**Locating a target band gap among crystals that contain magnesium**

Calculations with rSCAN in VASP, made for one candidate at a time, are to find which of 8 crystals that contain magnesium has a band gap of 1.20 eV, within 0.10 eV. Before these calculations, the structures were relaxed with PBE.

The mean atomic mass of each candidate is already known and is listed below.

| candidate | mean atomic mass (u) |
|---|---|
| MgGeSeS (R3m) | 52 |
| NaLiMg2V2O8 (Amm2) | 22 |
| MgAl4CdO8 (F-43m) | 27 |
| Mg3Si2SnN6 (P31m) | 28 |
| MgIn4CdO8 (F-43m) | 52 |
| MgSiO3 (C2/m) | 20 |
| MgCd5As4 (P-42m) | 89 |
| MgZnO2 (P3m1) | 30 |

Among crystals that contain magnesium, a higher mean atomic mass has mostly gone together with a smaller band gap in earlier results, and the choice of candidates follows this trend.

For NaLiMg2V2O8, the first candidate, the calculated band gap is 3.80 eV. This is too high, so a crystal with a higher mean atomic mass comes next: MgGeSeS, with a mean atomic mass of 52 u. It gives 1.14 eV. It is thus the crystal that was looked for.